We look for a net spin moment per atom of 1.644 μB, within 0.100 μB, among 9 crystals of the CsCl type, calculating one candidate at a time with PBEsol in FLEUR. All structures had first been relaxed with a separate method, LDA. Earlier calculations give the density of states near the Fermi level of each candidate:

```
candidate  DOS within 0.2 eV of the Fermi level (states/eV per atom)
TmHg                                                            4.18
FePt                                                            1.36
TmCd                                                            4.13
ErCd                                                            8.29
GdZn                                                            0.88
FePd                                                            1.42
GdSc                                                            1.39
MnFe                                                            1.07
TmZn                                                            3.76
```

Earlier results show a rule for crystals of the CsCl type: if the density of states near the Fermi level is higher, the net spin moment per atom is mostly smaller. The choice follows this rule. We start with TmZn. Its net spin moment per atom comes out as 0.632 μB. Since the value is too low, the next candidate has a lower density of states near the Fermi level: FePd with 1.42 states/eV per atom, giving 1.675 μB. So this is the crystal we wanted, found after two runs.